## Finding the strain along [100] under uniaxial stress that gives Hf2CN (C2/m) a chosen density

PET-OMat-S calculations in UPET are used to find the strain along [100] under uniaxial stress at which the density of Hf2CN (C2/m) equals 13.325 g/cm³ to within 0.010 g/cm³. Runs are available at -3, -2, -1 and 0 % and at no other settings.

The search opens with a run at 0 %, which gives 13.120 g/cm³. The value obtained so far is too low. Since stretching a crystal usually lowers its density, the next run uses −2 %, which gives 13.254 g/cm³.

At −3 %, the available setting closest to the linear estimate of −3.1 % from the last two runs, the result is 13.322 g/cm³. This is within the tolerance, so the search is complete.